**Which of the films with (11-20) faces has the wanted ionisation energy?**

Among 15 films with (11-20) faces, the one with an ionisation energy of 4.739 eV is to be found, to within 0.070 eV. The candidates are calculated one at a time in VASP with r2SCAN. The structures were not relaxed in these calculations. They had already been relaxed with PBEsol. For each candidate, the band gap has been calculated before. The values are as follows.

\begin{tabular}{lrrr}
\hline
candidate & crystal structure & film & band gap (eV) \\
\hline
AlGa2In2P5(11-20) & R3m & 4.0 Å & 2.19 \\
Mg2Zn2SeS3(11-20) & P3m1 & 9.8 Å & 3.13 \\
MnTe(11-20) & wurtzite & 8.9 Å & 0.76 \\
GaAlSb2(11-20) & P3m1 & 8.7 Å & 1.17 \\
Al2PN(11-20) & R3m & 6.9 Å & 1.80 \\
Ga2AsN(11-20) & P3m1 & 5.4 Å & 0.82 \\
TaGe2Sb(11-20) & R3m & 3.7 Å & 0.59 \\
SnC(11-20) & wurtzite & 10.7 Å, H-capped & 2.22 \\
MgSe(11-20) & wurtzite & 6.3 Å & 3.47 \\
Tl3IBr2(11-20) & P-6m2 & 9.1 Å & 2.77 \\
In2PN(11-20) & R3m & 5.7 Å & 0.64 \\
Y2ScBiN4(11-20) & – & 8 Å, Bi at the surface & 1.61 \\
TiSiC2(11-20) & P3m1 & 8.1 Å & 1.20 \\
MgZnSe2(11-20) & – & 10 Å, Se at the surface & 2.89 \\
AgBiPI(11-20) & R3m & 8.1 Å & 0.86 \\
\hline
\end{tabular}

Earlier results for films with (11-20) faces show that those with a larger band gap mostly have a higher ionisation energy. This is used to guide the choice of the next candidate.

1. First, Tl3IBr2(11-20) is calculated, and a value of 5.319 eV is found.
2. The value is too high. The next candidate is therefore SnC(11-20), whose band gap of 2.22 eV is smaller, and 4.709 eV is found for it.

With this crystal the target is reached, so no further candidates need to be calculated.